Finding the biaxial strain in the (010) plane that gives Zn3HgS4 (Pm) a set mean nearest-neighbour distance

Which biaxial strain in the (010) plane gives Zn3HgS4 (Pm) a mean nearest-neighbour distance of 2.3841 Å, within 0.0010 Å? Runs with r2SCAN in the unnamed plane-wave code settle it. No setting other than 0, +1, +2 and +3 % can be run.

We start at 0 % and obtain 2.3560 Å. The value so far is too low. Since stretching a crystal usually moves its atoms apart, the next setting is +1 %, which gives 2.3661 Å. From a straight line through the last two points, the target lies at about +2.8 %. At +3 %, the nearest available setting, the run gives 2.3840 Å. The result is close enough to 2.3841 Å, and the search ends here.